Selecting from crystals with the half-Heusler structure on the basis of minimum direct gap

Using GPAW 26.7.0 at the SCAN level, we calculate the minimum direct gap of 13 crystals with the half-Heusler structure one at a time until a value of 2.306 eV, within 0.040 eV, is found.

Earlier calculations provide the formation energy for every candidate, as summarised in the following table.

| candidate | formation energy (eV/atom) |
|---|---|
| TiNiSn | −0.676 |
| HfNiSn | −0.770 |
| TiNiGe | −0.833 |
| NaSrAs | −0.997 |
| NaSrSb | −0.896 |
| NaSrP | −0.963 |
| LiAlGe | −0.332 |
| CsNaSe | −1.058 |
| TiNiSi | −0.848 |
| VFeBi | 0.174 |
| NbGaPt | −0.936 |
| VFeP | −0.709 |
| KNaSe | −1.203 |

Among crystals with the half-Heusler structure, previous calculations show that a higher formation energy generally accompanies a smaller minimum direct gap. The selection is informed by this correlation.

The initial calculation, for KNaSe, returns a minimum direct gap of 2.576 eV.

As this exceeds the target, a crystal with a higher formation energy is chosen next: NaSrAs, with −0.997 eV/atom, which gives 1.922 eV.

Joining the two most recent results with a straight line indicates a formation energy of roughly −1.118 eV/atom. CsNaSe, at −1.058 eV/atom, is the closest remaining choice and returns 2.319 eV.

The result agrees with 2.306 eV within the tolerance, so this crystal is the one sought.